Which of 13 crystals of four elements has a maximum zone-centre phonon frequency without LO shift of 547.0 cm⁻¹, within 20.0 cm⁻¹? We calculate the maximum zone-centre phonon frequency without LO shift one candidate at a time with MACE-MPA-0 in MACE. We already know the mean atomic mass of all candidates, as the following table shows.

```
candidate	structure	mean atomic mass (u)
Nb2W2Si7Ge	Pm	69
CaTaNb2O6	Amm2	50
Hf2TiTaSi4	Pmm2	87
RbRu2BiO6	P4/mmm	59
LaHf2AgO6	P4/mmm	70
HfGe2SnO8	I-4m2	48
Al5Ga5As2C6	P3m1	39
La2TiAl3O9	Cmmm	37
HfTaNb4N6	P3m1	68
La2MoSbSe2	P-4m2	109
BaMgSn2O6	P4/mmm	50
TaNbAg2O6	P4/m	59
InCoNi2Sb	P3m1	83
```

For crystals of four elements, earlier results show that the maximum zone-centre phonon frequency without LO shift mostly falls as the mean atomic mass rises, with a higher mean atomic mass giving a lower maximum zone-centre phonon frequency without LO shift. This steers the search.

The search begins with Nb2W2Si7Ge. Its maximum zone-centre phonon frequency without LO shift is 376.8 cm⁻¹. To bring the value up, we take CaTaNb2O6, a crystal with a lower mean atomic mass of 50 u. The result is 701.9 cm⁻¹. To bring the value down, we take RbRu2BiO6, a crystal with a higher mean atomic mass of 59 u. The result is 700.2 cm⁻¹. The last value lies above the target, so the next candidate needs a higher mean atomic mass. We choose HfTaNb4N6 (68 u), which gives 547.1 cm⁻¹. This crystal meets the criterion, and the search closes.